The pressure at which Nb2N (P-31m) reaches a target volume per atom

We want to find the pressure at which the volume per atom of Nb2N (P-31m) reaches 12.75 Å³, within 0.03 Å³. To answer this, we run calculations with PBEsol in the unnamed plane-wave code. The calculations are possible at -2, -1, 0, 0.3, 0.7, 1.5, 3, 5, 7.5 and 10 GPa and at no other setting.

We begin with a run at 0 GPa, which gives 13.20 Å³. So far the result is too high. We know that pressure lowers the volume per atom. This points to 3 GPa, which yields 13.06 Å³. A straight line through the last two runs reaches the target at about 9.64 GPa. The nearest available setting is 10 GPa, which gives 12.76 Å³. This meets the target of 12.75 Å³ within the tolerance, and the search finishes after three runs.